The runs below search 9 sheets that contain selenium for one with an ionisation energy of 4.98 eV, within 0.02 eV. Candidates are taken in turn, and each is calculated with rSCAN in GPAW. Structural relaxation was done in a separate, earlier step with PBE, and the values here were computed on the resulting structures. Values of the band gap for all candidates, taken from earlier calculations, appear in the following table.

```json
[
  {"candidate": "As2Se3", "band gap (eV)": 0.9},
  {"candidate": "Bi2Se3", "band gap (eV)": 1.4},
  {"candidate": "HfTeSe", "band gap (eV)": 0.2},
  {"candidate": "GaInSe2", "band gap (eV)": 1.8},
  {"candidate": "Sb2Se3", "band gap (eV)": 1.0},
  {"candidate": "Ga3TeSeS", "band gap (eV)": 2.1},
  {"candidate": "Ga3TeSe2", "band gap (eV)": 2.0},
  {"candidate": "Ga6Te2Se3S", "band gap (eV)": 2.0},
  {"candidate": "Ga6Te2SeS3", "band gap (eV)": 2.1}
]
```

Earlier results for sheets that contain selenium show that those with a larger band gap mostly have a higher ionisation energy, and this guided the choice of candidates. The first candidate is Sb2Se3, which gives 5.43 eV. That result is too high, so the next candidate is a crystal with a smaller band gap: HfTeSe, whose band gap is 0.2 eV. It gives 4.98 eV. This crystal is therefore the one the search was looking for, found after two runs.